To answer at which pressure the lattice parameter a of CuSbC2O6 (R-3) reaches 4.8509 Å within 0.0020 Å, runs with PBEsol in VASP 6.6.1 are carried out. Within this work, runs are possible at 0, 1.5, 3 and 4.5 GPa and at no other settings.

Starting at 0 GPa, the calculation gives 4.8835 Å. It is known that pressure usually shortens the lattice parameters. With the present value too high, the next run therefore uses 3 GPa, which yields 4.8602 Å.

From a straight line through the last two points, about 4.2 GPa should reach the target. Running at the nearest setting, 4.5 GPa, gives 4.8509 Å. With this value inside the tolerance, the search is complete after three runs.